Goal of this search: a band gap of 3.49 eV for Ca2GeO4 (I4/mmm), with a tolerance of 0.02 eV. The setting varied is biaxial strain in the (001) plane. Calculations use LDA in VASP. Only a limited set of settings is available. It consists of -1.5, -0.75, 0, +0.75 and +1.5 %.

We start at 0 %. The result is 3.39 eV.

The result is too low. One run says nothing about direction. So -0.75 % is tried. The result is 3.50 eV. The result matches 3.49 eV within the tolerance. We stop here.